### Screening tungsten-doped crystals that contain nitrogen for a target change in volume per atom

The aim of this search is to find which of 10 tungsten-doped crystals that contain nitrogen has a change in volume per atom of -0.8 %, within 0.1 %. The change in volume per atom is calculated for one candidate at a time with PBE in the unnamed code.

For each candidate, the distance to the site's neighbours has been determined in earlier calculations. These values are as follows.

```
candidate,crystal structure,defect,mean distance to neighbours (Å)
TiMoN2,P6_3/mmc,"W-doped, cell of 32 atoms",2.1715
ZrHfN2,P-1,"W-doped, cell of 32 atoms",2.2814
NbMoN2,Pmm2,"W-doped, cell of 32 atoms",2.1817
Zr2Hf2N3,R3m,"W-doped, cell of 28 atoms",2.2434
TaAlN2O,Cc,"W-doped, cell of 30 atoms",1.8992
VMoN2,P6_3/mmc,"W-doped, cell of 32 atoms",2.0954
GaN,wurtzite,"W-doped, +0.75% biaxial strain in the (0001) plane, cell of 36 atoms",2.0039
TaMoCN,P3m1,"W-doped, cell of 32 atoms",2.2407
HfTi4N5,R-3m,"W-doped, cell of 40 atoms",2.2139
ZrHfCN,R3m,"W-doped, cell of 28 atoms",2.2702
```

Earlier results for tungsten-doped crystals that contain nitrogen show that those with a larger distance to the site's neighbours mostly have a smaller change in volume per atom, and this guides the choice of candidates.

The search started from W-doped VMoN2, for which the calculated change in volume per atom is 1.2 %.

Because the result is too high, a candidate with a larger distance to the site's neighbours followed, namely W-doped ZrHfCN with 2.2702 Å. The calculated value is -1.2 %.

Joining the last two results by a straight line gives a distance to the site's neighbours of about 2.2411 Å for the target. Among those left, W-doped TaMoCN (2.2407 Å) is nearest, and its result was -0.6 %.

From a linear estimate through the last two points, a distance to the site's neighbours of about 2.2505 Å is expected to meet the target. W-doped Zr2Hf2N3, with 2.2434 Å, lies closest, and it gave -0.8 %.

As this agrees with the target of -0.8 %, the crystal in question is the one sought, found after four runs.